This section records a search for the biaxial strain in the (001) plane at which the strain normal to the plane of ZrHfTa2NbC5 (Imm2) equals -1.473 % to within 0.200 %. All runs used PBEsol in VASP 6.6.1. Calculations are possible at -3, -1.5, +1.5 and +3 % only, and at no other setting.

My first run was at -1.5 %, and the result is 0.894 %. The current value is too high. From physics, a crystal that is stretched in a plane usually gets thinner across it. The next setting is therefore +1.5 %, and there the value is -0.834 %. Taking the last two runs and joining them by a straight line gives about +2.6 % for the target. Running +3 %, the closest available, gives -1.612 %. This is within the tolerance, so I ended the search here.